**Finding the strain along [0001] under uniaxial stress at which GaAgO2 (R-3m) reaches a wanted mean nearest-neighbour distance**

Using SIESTA with WC, we search for the strain along [0001] under uniaxial stress at which the mean nearest-neighbour distance of GaAgO2 (R-3m) equals 2.038 Å, allowing 0.001 Å. Runs can be performed at -0.8, 0, +0.8 and +1.6 %, but not at any intermediate setting.

Starting at -0.8 %, we obtain 2.023 Å. The result so far is too low. Since stretching a crystal usually moves its atoms apart, we move to +0.8 %, which gives 2.034 Å.

A straight line through the last two runs reaches the target at about +1.38 %. The nearest available setting, +1.6 %, gives 2.040 Å. No available setting meets the tolerance. The neighbours +0.8 % and +1.6 % bracket the target of 2.038 Å, and +1.6 % comes closest at 2.040 Å. Linear interpolation puts the target near +1.33 %.

The runs are gathered in the table that follows, in the order they were performed.

| strain (%) | mean nearest-neighbour distance (Å) |
|---|---|
| -0.8 | 2.023 |
| 0.8 | 2.034 |
| 1.6 | 2.040 |